Tuning the volume per atom of Cd4HgSe5 (P3m1) by biaxial strain in the (0001) plane

For Cd4HgSe5 (P3m1), we need the biaxial strain in the (0001) plane at which its volume per atom comes to 28.383 Å³ within 0.090 Å³. We find it with Stillinger-Weber runs in LAMMPS. Only the settings -1.2, 0, +1.2 and +2.4 % are available for runs.

The first run, at +2.4 %, gives 28.672 Å³.

So far the result is too high. Given that stretching a crystal usually gives it more volume, 0 % is the natural next step, and it gives 27.774 Å³.

Next, a linear estimate: about +1.6 %. The nearest available setting is +1.2 %, and it gives 28.224 Å³.

Among the available settings, none meets 28.383 Å³ within the tolerance. The two neighbours +1.2 % and +2.4 % enclose it, with +1.2 % closest at 28.224 Å³. Linear interpolation between their results gives about +1.6 %.